Which of 9 crystals that contain gallium has a minimum direct gap of 0.737 eV, within 0.040 eV? The minimum direct gap is calculated with TPSS in VASP, one candidate at a time. Structures used here come from an earlier relaxation with PBEsol. Known values of mean atomic mass for all candidates:

| candidate | structure | mean atomic mass (u) |
|---|---|---|
| ScGaIn2N4 | R3m | 50.0 |
| GaSb | wurtzite | 95.7 |
| AlGa3In2N6 | P31m | 45.8 |
| AlGa2InSe6 | Cm | 75.5 |
| GaCuO2 | P6_3/mmc | 41.3 |
| Al2GaAs3 | I-4m2 | 58.1 |
| GaIn2AsP2 | Imm2 | 72.7 |
| CsGaSO | Pmm2 | 62.7 |
| AlGaO3 | Cm | 28.9 |

The candidates are crystals that contain gallium. Earlier results for crystals that contain gallium indicate that a higher mean atomic mass mostly comes with a smaller minimum direct gap, and this guides which candidate is tried.

The first candidate is GaCuO2, with a minimum direct gap of 1.765 eV. Too high: the search moves to a higher mean atomic mass, choosing CsGaSO (62.7 u). The result is 0.720 eV. The search stops here, since this crystal meets the target. Total: two runs.